Among 10 crystals that contain carbon, the aim was to find one with an elastic constant C11 of 549.80 GPa within 10.00 GPa. The elastic constant C11 was calculated for one candidate at a time with PBEsol in the unnamed code.

Earlier calculations had given the volume per atom of every candidate. These values are collected in the following table.

```
candidate  structure  volume per atom (Å³)
HfNbC2        P4/mmm                11.567
Al2GeC      P6_3/mmc                13.102
NbAlPC          P3m1                15.840
V3MoC2         P-3m1                11.019
Cs2PdC2        P-3m1                28.284
Ta2NbVC2        P3m1                12.956
HfNbSiC       P4/mmm                14.576
Nb3CN2        I4/mmm                10.693
TiMoC         I4_1md                12.617
Ta2NbVC4      P4/mmm                10.520
```

Candidates were selected using the trend found earlier for crystals that contain carbon: a larger volume per atom mostly came with a lower elastic constant C11.

The initial candidate, NbAlPC, gave an elastic constant C11 of 228.85 GPa.

The result was too low, so a crystal with a smaller volume per atom was chosen next: Ta2NbVC4, with a volume per atom of 10.520 Å³. It gave 713.11 GPa.

From the last two results, a straight line indicated a volume per atom of about 12.314 Å³. Of the crystals not yet calculated, TiMoC (12.617 Å³) was closest and gave 458.29 GPa.

According to a linear estimate, the target corresponded to a volume per atom of about 11.864 Å³. The next candidate was HfNbC2 (11.567 Å³), which gave 544.31 GPa.

This crystal was therefore the one sought, and the search ended.